Locating a prescribed Debye temperature within crystals of space group P3m1

Which of 10 crystals of space group P3m1 has a Debye temperature of 300 K, within 20 K? The Debye temperature is calculated for one candidate at a time with PET-OMAD-S in UPET 0.3.1. The table below lists the mean nearest-neighbour distance of each candidate, as known from earlier calculations.

| candidate | mean nearest-neighbour distance (Å) |
|---|---|
| CdHg3TeS3 | 2.56 |
| Al2GaSb2P | 2.51 |
| MgCdSe2 | 2.59 |
| HgCdTe2 | 2.82 |
| ZnCd2Se3 | 2.54 |
| RbGaSbH | 2.17 |
| Nb2Si4Ge3C3 | 2.12 |
| TaNbVN3 | 2.15 |
| TiW3C2N2 | 2.15 |
| Be5CdTe3S3 | 2.25 |

Among crystals of space group P3m1, a larger mean nearest-neighbour distance has in earlier results mostly gone together with a lower Debye temperature. The search draws on this tendency.

Starting with ZnCd2Se3, we obtain 204 K. This is too low, so a crystal with a smaller mean nearest-neighbour distance comes next. It is Al2GaSb2P, with a mean nearest-neighbour distance of 2.51 Å, and it gives 296 K. This lies within the tolerance. This crystal is the one that was sought.